### Finding a crystal with a given net spin moment per atom among films that contain manganese

The aim is to find a crystal among 8 films that contain manganese whose net spin moment per atom is 2.0 μB, accurate to 0.1 μB. Candidates are run one at a time with LDA (VWN) in FLEUR. For the structures, we used geometries relaxed with PBEsol.

From previous calculations, the density of states near the Fermi level of each candidate is as follows.

\begin{tabular}{lrrr}
\hline
candidate & crystal structure & film & DOS within 0.2 eV of the Fermi level (states/eV per atom) \\
\hline
MnRh(110) & – & 8 Å, Mn at the surface & 1.12 \\
MnZn(110) & CsCl type & 10.4 Å & 0.85 \\
NbMnP(010) & Pnma & 7.1 Å & 0.95 \\
MnRh2Re(110) & – & 8 Å, Re at the surface & 1.34 \\
MnS(001) & rock salt & 14.9 Å & 0.65 \\
MnFeNi2(001) & – & 9 Å, Mn at the surface & 1.17 \\
Li2Mn(0001) & – & 15 Å, Mn at the surface & 0.78 \\
MnPd(110) & CsCl type & 8.7 Å & 0.57 \\
\hline
\end{tabular}

In earlier work on films that contain manganese, the net spin moment per atom has generally been smaller where the density of states near the Fermi level is higher, so we pick candidates with that in mind.

We start with MnPd(110), which gives 2.2 μB. Since the value is too high, a crystal with a higher density of states near the Fermi level comes next. That is MnS(001), at 0.65 states/eV per atom, and it yields 2.0 μB. That matches the target of 2.0 μB, and the search stops after two runs.